We now use GPAW and HSE06@PBE to find out at what number of layers the band gap of SnSe2 (CdI2 type) comes to 1.253 eV, allowing a tolerance of 0.005 eV. Before these calculations, the crystal structures were relaxed with a different method, PBE+D3(BJ). Each calculation has to use one of the settings listed here: 1, 2, 3 and 4 layers.

A first run at 4 layers returns 1.172 eV. Our first run sat at one end of the range of settings, and the value it gave was too low. The only way forward is towards the other end, so we try 3 layers next and obtain 1.241 eV.

We moved in the right direction, but not by enough. The next run is further on, at 2 layers, and gives 1.254 eV. This is near enough to 1.253 eV, so we stop after three runs.

The table below lists every run described above, in the order in which they were carried out.

<table>
<tr><th>layers</th><th>band gap (eV)</th></tr>
<tr><td>4</td><td>1.172</td></tr>
<tr><td>3</td><td>1.241</td></tr>
<tr><td>2</td><td>1.254</td></tr>
</table>